At what biaxial strain in the (0001) plane does the density of ZnSnO3 (R3c) reach 6.908 g/cm³, within 0.010 g/cm³? We answer this with PET-OMAD-S calculations in UPET. Runs are limited to -3.6, -2.4, -1.2 and 0 %, and no intermediate settings are available.

The initial calculation at -2.4 % yields 6.989 g/cm³.

So far the value is too high. It is known that stretching a crystal usually lowers its density. The search therefore moves to 0 %, which gives 6.830 g/cm³.

Drawing a straight line through the two most recent points gives about -1.2 % for the target. The closest setting we can use is -1.2 %, and it yields 6.911 g/cm³.

The result is within the tolerance of the target value, so no further runs are needed.